# Finding the share of In replaced by Ga at which AlIn2Sb2As (F222) reaches a set volume per atom

I want the share of In replaced by Ga that brings the volume per atom of AlIn2Sb2As (F222) to 23.2 Å³, within 0.1 Å³, and I find it through MACE-MPA-0 calculations in MACE. Calculations can be run at 0, 25, 50, 75 and 100 %, but not at values in between or beyond these.

The first run, at 100 %, gives 22.4 Å³.

Because the first run, at the end of the range, gave a value that was too low, I could only move in one direction. I chose 50 % and obtained 23.9 Å³.

The straight line through the last two results crosses the target at about 73 %. At the nearest setting, 75 %, I get 23.2 Å³.

This result is close enough to the target of 23.2 Å³, and I end the search after three runs.